Target for RuSnPb2O6 (I4/m): density of 9.449 g/cm³, tolerance 0.005 g/cm³. The setting varied is strain along [001] under uniaxial stress. Calculations use PBEsol in Quantum ESPRESSO. The grid of settings is fixed at -1.6, -0.8, 0, +0.8 and +1.6 %, so every run has to use one of these.

At -1.6 % the result is 9.473 g/cm³. Current result: too high. Because stretching a crystal usually lowers its density, 0 % is the setting to try next. The run gives 9.421 g/cm³. The last two runs put the target at about -0.86 % on a straight line. The closest setting, -0.8 %, gives 9.447 g/cm³. This is within tolerance of the target, so the search ends.